I search 15 crystals of space group C222 for a volume per atom of 19.3 Å³, within 0.6 Å³, calculating each candidate in turn with PBE in VASP.

The mean atomic mass of all candidates is known beforehand. It is given in the following table.

| candidate | mean atomic mass (u) |
|---|---|
| Cr2MoSi6 | 40.94 |
| Sn2Bi2O | 134.28 |
| TmI4 | 135.31 |
| Ta2H | 120.97 |
| Ti3TaGe8 | 75.47 |
| Ti3TaSi8 | 45.77 |
| GaP | 50.35 |
| HfWSi3 | 89.32 |
| ZrTi3Si8 | 38.29 |
| AsSe2 | 77.62 |
| MoSi7 | 36.57 |
| LiF | 12.97 |
| ZrTi3Ge8 | 67.99 |
| Hf2SiO6 | 53.45 |
| ZrSi2O6 | 27.04 |

Earlier results for crystals of space group C222 show that those with a higher mean atomic mass mostly have a larger volume per atom. I use this to choose the next candidate.

First I calculate AsSe2 and get 26.4 Å³. The result is above the target. Next is Hf2SiO6, with a lower mean atomic mass of 53.45 u, which gives 20.8 Å³. Linear estimate from the last two runs: a mean atomic mass of about 46.98 u. Of those left, Ti3TaSi8 (45.77 u) is nearest and gives 14.3 Å³. The straight line through the last two results crosses the target at a mean atomic mass near 51.68 u. The nearest candidate still open is GaP, with 50.35 u, and its result is 19.0 Å³. With this crystal the search is complete after four runs.